Question: at which strain along [001] under uniaxial stress does the volume per atom of Si5Ge (Imm2) reach 21.128 Å³, within 0.008 Å³? Answered by calculations with CHGNet 0.3.0 in the chgnet package. Only the following settings are open for runs: 0, +1, +2 and +3 %.

Run 1, at 0 %, gives 20.965 Å³. Value too low at this point. Because stretching a crystal usually gives it more volume, the correction points toward +2 %. Run at +2 %: 21.073 Å³. From a linear estimate through the last two points, the target lies at about +3.0 %. The nearest setting available is +3 %, which gives 21.131 Å³. The target was 21.128 Å³, and this result is within tolerance. Done.